Which thickness of a film with (10-10) faces gives NbSiC2 (P6_3mc) the work function we want?

For NbSiC2 (P6_3mc), the aim is a work function of 3.91 eV, within 0.01 eV. The question is what thickness of a film with (10-10) faces gets there, and r2SCAN calculations in the unnamed plane-wave code answer it. Runs are possible at 5.5, 8.2, 11 and 13.7 Å, and at no other settings.

The first run, at 5.5 Å, gives 4.22 eV.
With the first run at a limit of the range and its value too high, the remaining candidates all lie on one side. Trying 11 Å next gives 3.89 eV.
One result at 5.5 Å is on one side of the target, one at 11 Å on the other. A run at 8.2 Å in between gives 3.91 eV.
That meets the target within the tolerance, so no further runs are needed.